Setting the mean nearest-neighbour distance of ZnCdTe2 (P-4m2) with the biaxial strain in the (110) plane: a worked example

Which biaxial strain in the (110) plane gives ZnCdTe2 (P-4m2) a mean nearest-neighbour distance of 2.737 Å? We accept any result within 0.001 Å. To find out, we run PET-OMat-S calculations in UPET. Only the following settings can be chosen for a run: -2.4, -1.2, 0 and +1.2 %.

First we try +1.2 %. We obtain 2.746 Å. The current value is too high. Here the physics helps, since stretching a crystal usually moves its atoms apart. The next setting is therefore −1.2 %. It gives 2.729 Å.

The last two runs define a straight line. That line hits the target near −0.1 %. We run at 0 %, the nearest setting, and obtain 2.737 Å. This value lies within the tolerance. The search ends after three runs.